For TaTe2 (P6_3/mmc), the number of layers is sought at which the mean nearest-neighbour distance amounts to 2.7842 Å, with a tolerance of 0.0002 Å. Calculations with PBE+D3(BJ) in GPAW 26.7.0 serve to find it. The settings open to calculation are restricted to 1, 2, 3 and 5 layers.

A first calculation is made at 5 layers, giving 2.7832 Å. The first run was made at the outermost setting available, and the value it gave lies below the target. Only settings on one side therefore remain, and the next run is made at 2 layers, which gives 2.7848 Å. The results at 2 layers and 5 layers bracket the target. A run is therefore made at 3 layers, between them, and yields 2.7843 Å. The tolerance is thereby met, and no further runs are needed.